**Screening crystals that contain vanadium for a target minimum direct gap**

Which of 10 crystals that contain vanadium has a minimum direct gap of 0.881 eV within 0.050 eV? Minimum direct gap is calculated one candidate at a time with PBE in ABINIT.

Earlier calculations give the mean nearest-neighbour distance of each candidate:

```
candidate         mean nearest-neighbour distance (Å)
VInSi2O8 (I-4m2)                                 1.71
TaVO5 (I4mm)                                     1.81
VGaO4 (Cmmm)                                     1.89
YVSi2O8 (I-4m2)                                  1.72
VAlO4 (Cmmm)                                     1.88
VInO4 (Cmmm)                                     1.92
LuVO4 (I4_1/amd)                                 1.81
VAlO4 (I-4m2)                                    1.88
ScVSi2O8 (I-4m2)                                 1.70
VGaSi2O8 (I-4m2)                                 1.69
```

Among crystals that contain vanadium, those with a larger mean nearest-neighbour distance have mostly had a smaller minimum direct gap in earlier results, which guides the search.

VInSi2O8 first. Its minimum direct gap comes out as 1.133 eV. Above the target, so a larger mean nearest-neighbour distance is tried next. YVSi2O8, at 1.72 Å, gives 0.846 eV. Match found after two runs: this crystal meets 0.881 eV within tolerance.